## Selection of a crystal by volume per atom from crystals of space group C2/m

Among 8 crystals of space group C2/m, the search looks for a volume per atom of 10.05 Å³, allowing 0.40 Å³. Each candidate is calculated separately with PBE+U in VASP 6.6.1. For each candidate, the mean atomic mass is known in advance. The table lists it.

```
candidate    mean atomic mass (u)
Fe6PtO8                     43.88
K2Nb4Mn2O13                 36.56
Gd2Zn2P3                    76.88
FeSnAs2O8                   37.70
Eu3Ga7Cu4                   85.58
NaNi2O3                     31.40
Li3CoNi4O8                  27.66
ZnNi4O5                     38.01
```

Previous results on crystals of space group C2/m indicate that the volume per atom is mostly larger when the mean atomic mass is higher. This trend directs the search.

First, Gd2Zn2P3 is calculated. Result: 19.90 Å³.

The result exceeds the target. Next comes Li3CoNi4O8, whose mean atomic mass is lower at 27.66 u. Result: 8.74 Å³.

By a linear estimate, the target corresponds to a mean atomic mass of about 33.44 u. Among the remaining crystals, NaNi2O3 at 31.40 u is closest. It gives 9.92 Å³.

This matches 10.05 Å³ within the tolerance. The search ends here.